Using PBE in VASP, we look for the pressure at which CuAu (P4/mmm) has a density of 14.55 g/cm³, give or take 0.03 g/cm³. The workflow supports runs at 0, 1.5, 3, 4.5 and 6 GPa and at no other settings.

To begin with, we calculate at 0 GPa and get 14.42 g/cm³.
With the value too low at this point, the physics helps: pressure raises the density. Following that, the next setting is 1.5 GPa, which gave 14.57 g/cm³.
This is close enough to the target of 14.55 g/cm³, and the search ends after two runs.
If we interpolate between the runs, the value of exactly 14.55 g/cm³ lies at about 1.30 GPa.